Using PBEsol in GPAW, runs at several settings of the biaxial strain in the (001) plane are made until the minimum direct gap of Ba2ZrTiO6 (Pmm2) lies within 0.02 eV of 2.75 eV. The available settings are limited to -3, -2, -1 and 0 %.

A first calculation at 0 % gives 2.70 eV. The first run sat at the limit of the available settings and fell short of the target. The next run, with -2 %, gives 2.90 eV. The runs at -2 % and 0 % lie on either side of the target. At -1 %, between them, the value is 2.75 eV. The target value 2.75 eV is reached within the tolerance, which ends the search.

The table below lists all runs described above, in the order in which they were performed.

| strain (%) | minimum direct gap (eV) |
|---|---|
| 0 | 2.70 |
| -2 | 2.90 |
| -1 | 2.75 |